Search over biaxial strain in the (0001) plane for Ga3InSe3S (P3m1). Goal: band gap 0.455 eV ± 0.030 eV. Each run uses PBE+D3(BJ) in Quantum ESPRESSO 7.5. Runs are available only at -1.6, -0.8, 0, +0.8 and +1.6 %.

Run 1 at -0.8 % yields 0.888 eV.

Since the value is too high and a single run gives no direction, the next run is at +0.8 %. Result: 0.586 eV.

From a straight line through the two latest results, the target is expected near +1.49 %. At +1.6 %, the nearest setting available, the result is 0.448 eV.

The target is 0.455 eV, and this result is within tolerance. The search ends after three runs.

The table gives every run in chronological order.

| strain (%) | band gap (eV) |
|---|---|
| -0.8 | 0.888 |
| 0.8 | 0.586 |
| 1.6 | 0.448 |